**Finding the pressure that gives Co5Si3Ge2 (P4/mmm) the wanted volume per atom**

The task here is to find the pressure at which Co5Si3Ge2 (P4/mmm) has a volume per atom of 11.271 Å³, allowing 0.020 Å³ either way. The calculations use PET-OMat-S in UPET. The settings at which I am able to carry out runs are 0, 2, 4, 6 and 8 GPa.

At 0 GPa the calculation gives 11.535 Å³.

My result is too high at this point. Since pressure lowers the volume per atom, the next setting should be 4 GPa. It gives 11.272 Å³. This result lies within the tolerance of the target value, so no further run is needed.